## Target longitudinal speed of sound: a search over crystals that contain yttrium

The aim is to find, among 13 crystals that contain yttrium, one with a longitudinal speed of sound of 9.084 km/s ± 0.200 km/s. Candidates are calculated one by one with PET-MAD-S 1.6 in UPET.

The table below gives the known mean atomic mass for each candidate.

```
candidate	structure	mean atomic mass (u)
YInN2	P4/mmm	57.9
YSc4N5	Immm	33.9
Y6AlInN8	C2/m	49.2
YAl2InN4	I-4	39.2
YHfRu2	P4/mmm	117.4
YCd	CsCl type	100.7
YIn3	Cu3Au type	108.3
YZrHCl	R3m	54.1
Ba2YTaO6	Fm-3m	64.1
YSc5N6	P2/m	33.1
YScIn2N4	Pmm2	52.4
YMg2	P6/mmm	45.8
YMgScOs	F-43m	87.1
```

Among crystals that contain yttrium, earlier results link a higher mean atomic mass to a lower longitudinal speed of sound in most cases. We use this to choose.

1. We start with YInN2, which gives 6.592 km/s.
2. The value is below the target, so we pick a lower mean atomic mass. YSc5N6 has 33.1 u and gives 9.156 km/s.

That is within the tolerance, so this crystal is the one sought. The search took two runs.